**Screening crystals that contain sulfur by Young's modulus**

Which of 11 crystals that contain sulfur has a Young's modulus of 150.84 GPa, within 4.00 GPa? We calculate the Young's modulus with PET-OMAD-S in UPET, one candidate at a time. Earlier calculations give the volume per atom of each candidate:

\begin{tabular}{lr}
\hline
candidate & volume per atom (Å³) \\
\hline
PbSnS2 (R-3m) & 24.640 \\
Ta3MoS6 (R3) & 16.994 \\
GeS (R3m) & 19.494 \\
Na3Lu2YS6 (C2/m) & 21.518 \\
Zn3CdSe3S (R3m) & 22.891 \\
NiSbS (P2\_13) & 16.766 \\
Mg6Te2SeS3 (P31m) & 26.348 \\
AlGaCdS4 (I-4) & 22.105 \\
Zn4Te2SeS (Amm2) & 24.249 \\
Al3GaTe2S4 (Cm) & 24.965 \\
Y4PS3 (Pm-3m) & 20.734 \\
\hline
\end{tabular}

For crystals that contain sulfur, earlier results link a larger volume per atom to a lower Young's modulus in most cases. We let this steer the search. We start with Zn4Te2SeS, whose Young's modulus comes out at 68.73 GPa. Too low. A smaller volume per atom should help, so we try GeS (19.494 Å³) and get 78.12 GPa. That is too low, so we turn to a crystal with a smaller volume per atom: NiSbS, with 16.766 Å³. It gives 148.31 GPa. That value matches the target, 150.84 GPa, and the search ends after three runs.